**Which pressure brings the density of InBSbN (Cm) to a set value?**

You vary the pressure for InBSbN (Cm) until its density comes to 6.234 g/cm³ within 0.010 g/cm³. The calculations run in VASP with PBE+D3(BJ). You can run the calculation only at 0, 0.5, 1 and 1.5 GPa.

At 1 GPa, the first calculation yields 6.163 g/cm³.

The current value is too low. From physics we know that pressure raises the density, so 1.5 GPa is the sensible next choice. It yields 6.239 g/cm³.

This lies within the tolerance, so the search stops.